Finding the biaxial strain in the (001) plane that gives ZrHf2S6 (C2/m) a wanted maximum zone-centre phonon frequency without LO shift

Using PBE+D3(BJ) in the unnamed plane-wave code, the maximum zone-centre phonon frequency without LO shift of ZrHf2S6 (C2/m) is calculated at several values of the biaxial strain in the (001) plane until it comes to 348.86 cm⁻¹, within 1.00 cm⁻¹. The calculations are limited to -4.5, -3, -1.5 and 0 %, and no other settings are possible.

Run 1 is at -3 %. It gives 341.49 cm⁻¹. That is lower than wanted, but from one run the direction is unclear. A run at -4.5 % gives 348.84 cm⁻¹. This is within the tolerance, so the search stops here.